## Searching crystals of space group P3m1 for a target lattice thermal conductivity at 300 K

This search targets a lattice thermal conductivity at 300 K of 44 W/(m K) (within 3 W/(m K)) among 13 crystals of space group P3m1. I calculate candidates one by one with PET-MAD-S 1.6 in UPET. The table gives the transverse speed of sound of every candidate, as obtained in earlier calculations.

\begin{tabular}{lr}
\hline
candidate & transverse speed of sound (km/s) \\
\hline
Al3Ga3AsP5 & 3.701 \\
ScAlGaN3 & 5.315 \\
ScAlAs2 & 1.836 \\
Al2SbAs & 2.844 \\
CdHgS2 & 1.499 \\
Al2GaInSb4 & 2.294 \\
GaIn2P3 & 2.796 \\
Cd6SeS5 & 1.742 \\
ScAl5N6 & 5.196 \\
Al2GaP3 & 4.039 \\
Ga3SbAsP & 2.755 \\
Si5Ge & 4.319 \\
AlGa5As2P4 & 3.281 \\
\hline
\end{tabular}

Since earlier results for crystals of space group P3m1 mostly pair a higher transverse speed of sound with a higher lattice thermal conductivity at 300 K, I use the transverse speed of sound to pick which candidate to try.

A first calculation for ScAl5N6 yields 97 W/(m K).

Since the value is too high, the next candidate should have a lower transverse speed of sound. I take GaIn2P3 (2.796 km/s), which yields 37 W/(m K).

A linear estimate from the last two points gives a transverse speed of sound of about 3.076 km/s. I therefore calculate AlGa5As2P4, with 3.281 km/s the closest remaining, and get 28 W/(m K).

With AlGa5As2P4, the value moved away from the target. Evidently the transverse speed of sound is not the only factor at play. Since the value is too low, the next candidate should have a higher transverse speed of sound. I take Al2GaP3 (4.039 km/s), which yields 50 W/(m K).

A straight line through the last two results puts the target at a transverse speed of sound of about 3.832 km/s. Of the remaining candidates, Al3Ga3AsP5 (3.701 km/s) comes closest and gives 44 W/(m K).

This crystal is the one sought, as its value is close enough to 44 W/(m K) to meet the tolerance.